Among 9 crystals of three elements, a crystal with a mean nearest-neighbour distance of 2.0100 Å, within 0.0400 Å, is sought. Candidates are calculated one after the other with PET-MAD-S 1.6 in UPET 0.3.1. Known values of the mean atomic mass are available for every candidate, as listed here.

| candidate | structure | mean atomic mass (u) |
|---|---|---|
| In2Ag3Au3 | Pmm2 | 143.0 |
| Sc6CoTe2 | P-62m | 64.9 |
| Lu2ScTl9 | P-3m1 | 186.2 |
| Ga3InN4 | Pm-3m | 47.5 |
| MgZnO2 | P-6m2 | 30.4 |
| KHF2 | R-3m | 19.5 |
| Mg2AsN3 | Cmc2_1 | 27.6 |
| LiAlSn | half-Heusler | 50.9 |
| GaIn2S3 | Immm | 65.9 |

In choosing candidates, use is made of earlier results for crystals of three elements, in which a larger mean nearest-neighbour distance was mostly found where the mean atomic mass was higher. A first calculation was made for KHF2, giving 1.5147 Å. Since the result was too low, GaIn2S3 was chosen next for its higher mean atomic mass of 65.9 u. A value of 2.7318 Å was obtained. The linear estimate based on the last two results is a mean atomic mass of about 38.4 u. Since MgZnO2, with 30.4 u, comes nearest among the remaining candidates, it was chosen, and 2.0027 Å was found. The result matches the target, 2.0100 Å, and this crystal is accepted. The search is completed after three runs.